**What biaxial strain in the (0001) plane brings CaMg2As2 (P-3m1) to the wanted isotopically pure lattice thermal conductivity at 300 K**

The task is to find the biaxial strain in the (0001) plane at which CaMg2As2 (P-3m1) has an isotopically pure lattice thermal conductivity at 300 K of 5.96 W/(m K), to within 0.06 W/(m K). The isotopically pure lattice thermal conductivity at 300 K is calculated with PET-MAD-S 1.6 in UPET 0.3.1. We are restricted to runs at -0.75, 0, +0.75 and +1.5 %.

The search begins with a run at 0 %, which gives 6.78 W/(m K). This is too high, and a single run does not show which way to go, so a second run is made at +0.75 %. It gives 6.37 W/(m K). A straight line through the last two runs reaches the target at about +1.50 %. The nearest available setting is +1.5 %, which gives 5.96 W/(m K). This meets the target of 5.96 W/(m K) within the tolerance, and the search ends.